The target is a mean nearest-neighbour distance of 2.501 Å for TbRhSi3 (I4mm), with a tolerance of 0.001 Å. The setting varied is biaxial strain in the (001) plane. Each run is a CHGNet 0.3.0 calculation in the chgnet package. The choice of setting is limited to -1.5, -0.75, 0, +0.75 and +1.5 %.

The search starts at 0 %. The result there is 2.491 Å.

A value that is too low calls for a change of setting. It is known that stretching a crystal usually moves its atoms apart. This points to +1.5 %. With +1.5 %, the value is 2.502 Å.

This lies close enough to the target of 2.501 Å. The search stops after two runs.

By interpolation, exactly 2.501 Å corresponds to about +1.364 %.